**Volume per atom of GaAlAs2 (P3m1) as a function of biaxial strain in the (0001) plane**

Target: a volume per atom of 24.34 Å³ for GaAlAs2 (P3m1), within 0.09 Å³. Setting: biaxial strain in the (0001) plane. Method: PBE in VASP 6.6.1. For this, the options are 0, +1.2, +2.4 and +3.6 %, with nothing outside that list.

The first run, at +2.4 %, gives 24.56 Å³. The value so far is too high. Since stretching a crystal usually gives it more volume, the next run uses +1.2 %, which gives 24.09 Å³. None of the available settings works. Results for +1.2 % and +2.4 % lie on either side of 24.34 Å³, and there is no setting in between. Of the two, +2.4 % is closer at 24.56 Å³, and a straight-line estimate reaches 24.34 Å³ at about +1.8 %.